We look for the share of As replaced by Sb at which the volume per atom of Ga2InAs2P (Imm2) reaches 24.323 Å³ within 0.200 Å³, and answer this with PET-OMAD-S calculations in UPET. Calculations are possible at 0, 25, 50, 75 and 100 % and at no intermediate or further settings.

We start at 50 % and obtain 25.304 Å³. This lies above the target, and a single run does not show which way to go, so we make a second run at 100 %, which gives 27.225 Å³. The last two runs, joined by a straight line, point to about 24 %. At 25 %, the nearest available setting, the result is 24.410 Å³. This is close enough to the target of 24.323 Å³, which ends the search after three runs.